The aim was to find the biaxial strain in the (11-20) plane at which the band gap of InTlB2O6 (R-3) reached 1.680 eV, within 0.008 eV. This was answered with LDA calculations in CP2K. No runs were possible between or beyond the listed settings, which were -3, -2, -1 and 0 %.

At -1 %, the first run gave 1.701 eV. The result exceeded the target, but a single run gave no direction. A second run at -2 % gave 1.735 eV. A linear estimate from the last two runs put the target at about -0.4 %. The run was made at 0 %, the nearest available, and gave 1.661 eV. Between the neighbouring settings -1 % and 0 % the result passed through 1.680 eV, but no available setting came within the tolerance. The closest result, 1.661 eV, came from 0 %. A linear estimate put the crossing at about -0.5 %.